Searching among crystals of space group R3 for a given minimum direct gap

Here we search 14 crystals of space group R3 for a minimum direct gap of 2.55 eV, allowing 0.10 eV either way. Every calculation is a PW91 run in SIESTA, made for one candidate before moving on. The crystal structures had been relaxed beforehand with PBE. We start from the following table, which gives the known mean atomic mass of each candidate.

| candidate | mean atomic mass (u) |
|---|---|
| AlGa2InO6 | 37.72 |
| Sc2AlGaO6 | 28.26 |
| LuSc2AlO6 | 38.79 |
| In3BiO6 | 64.94 |
| Sc2AlInO6 | 32.77 |
| Li2HfWO6 | 47.22 |
| LaSc2AlO6 | 35.18 |
| Li2NbSbO6 | 32.45 |
| Sc2AlBiO6 | 42.19 |
| Li2TaNbO6 | 38.37 |
| ZrFe2PbO6 | 50.61 |
| TiFe2PbO6 | 46.28 |
| Li2NbBiO6 | 41.18 |
| Fe2SnPbO6 | 53.36 |

We are guided by earlier results for crystals of space group R3: within this group, a higher mean atomic mass mostly goes with a smaller minimum direct gap. Take Fe2SnPbO6 first. Its calculated minimum direct gap is 0.65 eV. Since the value is too low, we choose LuSc2AlO6, with a lower mean atomic mass of 38.79 u, and obtain 4.45 eV. A straight line through the last two results puts the target at a mean atomic mass of about 46.08 u. Of the candidates left, TiFe2PbO6 (46.28 u) comes nearest, and it gives 0.91 eV. The straight line through the last pair of results reaches the target at a mean atomic mass of about 42.81 u. We therefore take Sc2AlBiO6, whose mean atomic mass is 42.19 u, and find 2.63 eV. That matches the target of 2.55 eV, so this crystal is the one sought.